For Pt (fcc), the share of Pt replaced by Rh is changed until the mean nearest-neighbour distance is 2.759 Å, within 0.004 Å. All runs are done with PBEsol in GPAW. Only the values 0, 25, 50, 75 and 100 % can be sampled in the calculations.

A first run at 50 % yields 2.726 Å. The value is too low. With one run, the direction is not yet known. A second run at 0 % gives 2.771 Å.

A linear estimate from the last two runs puts the target near 13 %. The closest setting is 25 %. It gives 2.749 Å. The search stops here with no result within the tolerance. The neighbouring settings 0 % and 25 % bracket the target of 2.759 Å. The closer one is 25 %, at 2.749 Å. A linear estimate between them puts the target at about 14 %.